Calculations with PBEsol in VASP are used to determine the pressure at which CoSi2 (fluorite) has a Fermi velocity of 7.89 ×10⁵ m/s, within 0.02 ×10⁵ m/s. Because the runs were restricted to 0, 3, 6 and 12 GPa, intermediate settings are not considered here.

The first run, at 0 GPa, gives 7.56 ×10⁵ m/s. Because the opening run at the extreme end of the range already produced a value below the target, the search could move in one direction only. At 6 GPa the result was 7.74 ×10⁵ m/s. From a straight line through the latest two points, the target is expected at about 11.0 GPa. The next run therefore uses 12 GPa, the closest available setting, and yields 7.89 ×10⁵ m/s. Since the target of 7.89 ×10⁵ m/s is met within the tolerance, the search stops here.